# Target volume per atom of SrCaTi2O6 (I-42m) and the corresponding strain along [110] under uniaxial stress

For SrCaTi2O6 (I-42m), the strain along [110] under uniaxial stress that brings the volume per atom to 11.65 Å³ within 0.01 Å³ was sought through calculations with r2SCAN in VASP 6.6.1. Calculations can be performed only at the following settings: -1, -0.5, 0, +0.5 and +1 %.

The search was begun at 0 %, where 11.61 Å³ was obtained. Because stretching a crystal usually gives it more volume, a value that is too low indicates on which side the next setting should lie. Accordingly, +1 % was tried, with a result of 11.68 Å³. According to a straight line through the two latest results, the target lies at about +0.57 %. At +0.5 %, the nearest possible setting, 11.65 Å³ was obtained. This lies within the tolerance, and the search was ended after three runs.